Setting the uniaxial stress of Ni3PtSi3Ge (Pm): a search over strain along [100] under uniaxial stress

The question is which strain along [100] under uniaxial stress brings the uniaxial stress of Ni3PtSi3Ge (Pm) to -4.4 GPa, within 0.5 GPa. Calculations with PBEsol in VASP 6.6.1 answer it. Runs are available only at -3, -1.5, +1.5 and +3 %.

At +1.5 % the result is 3.0 GPa. The value is too high. Since more stretching needs more tensile stress, the next setting is -3 %, which gives -5.6 GPa. The target lies between the results at -3 % and +1.5 %. Next run at -1.5 %, between the two: -2.9 GPa. No setting meets the tolerance. The target -4.4 GPa lies between the results of the neighbouring settings -3 % and -1.5 %, but neither is close enough. The closest is -3 %, at -5.6 GPa. Linear interpolation between the two reaches the target at about -2.3 %.